Calculations with PBEsol in VASP are used to determine the share of Lu replaced by Al at which LuYO3 (P3m1) attains a mean nearest-neighbour distance of 1.9687 Å, to within 0.0100 Å. It should be kept in mind that the available settings are restricted to 0, 33.3, 66.7 and 100 %, and no calculation can be performed between or beyond them.

The search opens with a run at 33.3 %, which gives 2.0549 Å.

Being too high, this calls for a change of setting, but its direction cannot be told from one run. A second run at 0 % gives 2.2326 Å.

As the result has moved away from the target, the search turns back to 66.7 %, on the other side, where the result is 2.0115 Å.

This is closer, though not yet close enough, so we continue in the same direction to 100 %, where the result is 1.9636 Å.

The value is within the tolerance, so the search stops at this point.